Finding the biaxial strain in the (0001) plane at which Ge3Sn (P-3m1) reaches a target mean nearest-neighbour distance

Target: a mean nearest-neighbour distance of 2.511 Å for Ge3Sn (P-3m1), within 0.001 Å. Setting to vary: biaxial strain in the (0001) plane. Each value is calculated with PBEsol in the unnamed code. The setting is limited to a fixed set. It can take 0, +1.5, +3 and +4.5 %, and nothing in between.

First run: +4.5 %. Result: 2.530 Å.
So far the value is too high. Physics helps here: stretching a crystal usually moves its atoms apart. The next run therefore uses +1.5 % and gives 2.511 Å.
The result lies within the tolerance, so the search is over.